The aim is the thickness of a hydrogen-capped film with (111) faces at which C (diamond) has a minimum direct gap of 2.751 eV, to within 0.010 eV. Calculations use RPBE+D3 in VASP. Geometries come from a prior relaxation with PBE. Only the settings 6.2, 10.3, 14.4 and 18.6 Å are available for calculation, and no values in between can be run.

First, 14.4 Å: the run gives 2.525 eV. Since the result is too low and a single run says nothing about direction, 18.6 Å is tried next. The result is 2.465 eV. Since the last step went the wrong way, the next run is at 6.2 Å, on the opposite side. It gives 2.749 eV. That result is within the tolerance, and the search stops after three runs.